## Finding the strain along [001] under uniaxial stress that gives Ti2W5 (Fmmm) a chosen density

For Ti2W5 (Fmmm), we search for the strain along [001] under uniaxial stress that brings the density to 14.776 g/cm³, accepting any result within 0.009 g/cm³. All runs use EAM in LAMMPS 22 Jul 2025. Runs are available at -0.75, 0, +0.75 and +1.5 % and at no other settings.

The first run, at 0 %, gives 14.725 g/cm³.
The value obtained so far is too low. Since stretching a crystal usually lowers its density, the next run uses -0.75 %, which gives 14.781 g/cm³.
That is within the tolerance, and the search stops here, after two runs in total.
By interpolation, the setting for exactly 14.776 g/cm³ lies at about -0.683 %.